This brief records a search for the biaxial strain in the (0001) plane that brings the volume per atom of Se (P3_221) to 26.62 Å³, to within 0.04 Å³, using r2SCAN+D3(BJ) as implemented in GPAW 26.7.0. Calculations are available only at the following settings: -1, -0.5, 0, +0.5 and +1 %.

At -0.5 %, the initial calculation yields 26.40 Å³. At this stage the result is too low. It is known that stretching a crystal usually gives it more volume. The search therefore moves to 0 %, where the value is 26.61 Å³. The target is thereby reached within the tolerance, which ends the search after a total of two runs.